A volume per atom to order: picking from crystals that contain lutetium

Which of 10 crystals that contain lutetium has a volume per atom of 23.506 Å³, within 0.700 Å³? To find out, the volume per atom is calculated with r2SCAN in VASP, one candidate at a time.

What is known in advance is the mean atomic mass of each candidate, given in the following table.

```
candidate,structure,mean atomic mass (u)
LuTaO4,Cmmm,70.0
LaLuBiP,R3m,138.5
LuOs2,P6_3/mmc,185.1
LiLu2Pt,Heusler,138.0
LuInO3,R-3,67.6
LuSc2AlO6,P-6m2,38.8
LuScB2S6,R-3,43.4
LuH2,fluorite,59.0
Lu2SnTe,I-42d,149.1
LuInCu2,Heusler,104.2
```

A pattern from earlier results for crystals that contain lutetium helps here: those whose mean atomic mass is higher mostly have a volume per atom that is larger.

We begin with LaLuBiP. Its volume per atom comes out as 28.431 Å³.

The result is too high. Aiming lower, we pick a candidate with a lower mean atomic mass, namely LuInCu2 with 104.2 u, and obtain 17.177 Å³.

A linear estimate from the last two results points to a mean atomic mass near 123.5 u. The closest remaining candidate is LiLu2Pt, with 138.0 u, and its result is 20.103 Å³.

Across three runs, the results and the guiding rule narrowed the likely mean atomic mass of the wanted crystal to between 138.0 u and 138.5 u. Yet the list of untried candidates holds none in that range. The search therefore closes with LiLu2Pt as the closest result, at 20.103 Å³.